For Rh (fcc), we search for the strain along [001] under uniaxial stress that gives a Drude plasma energy of 10.408 eV within 0.004 eV. The runs use SCAN in VASP 6.6.1. Calculations are available only at -3, -2, -1 and 0 %.

We start at 0 %. This gives 10.360 eV. The search began at an end of the available settings. That result falls short of the target. The next candidate is -2 %, on the only side left. It yields 10.421 eV. Runs at -2 % and 0 % bracket the target. We try -1 %, between them, and obtain 10.406 eV. The tolerance is met, and the search ends here. An interpolation between the runs places exactly 10.408 eV at about -1.13 %.